# Search over strain along the line at right angles to a shortest lattice vector under uniaxial stress for a set minimum direct gap in GaS (single layer)

Calculations with PW91, run in FLEUR, are used to find the strain along the line at right angles to a shortest lattice vector under uniaxial stress at which GaS (single layer) has a minimum direct gap of 2.47 eV to within 0.01 eV. The crystal structures had been relaxed beforehand with PBE. No settings other than -0.8, 0, +0.8 and +1.6 % are available for calculation.

At +1.6 %, the first result is 2.32 eV. The first run used a setting at one end of the available range, and its value was too low. Only settings on one side therefore remain, and the next is +0.8 %, which gives 2.40 eV.

A straight line through the last two runs reaches the target at about +0.10 %. The nearest available setting is 0 %, which gives 2.48 eV. That is close enough to 2.47 eV, and the search finishes here.